**Strain along [1-100] under uniaxial stress as a control on the mean nearest-neighbour distance of Li2ZnCdP2 (R3m)**

We sought the strain along [1-100] under uniaxial stress at which the mean nearest-neighbour distance of Li2ZnCdP2 (R3m) reached 2.5062 Å to within 0.0020 Å, using PET-OMat-S calculations in UPET. The available runs covered -4.5, -3, -1.5 and 0 % and no other settings.

At 0 %, the first result was 2.5208 Å. The result so far was too high. It is known that stretching a crystal usually moves its atoms apart, so -3 % was chosen next and gave 2.5060 Å. It was within the tolerance, so the search stopped there.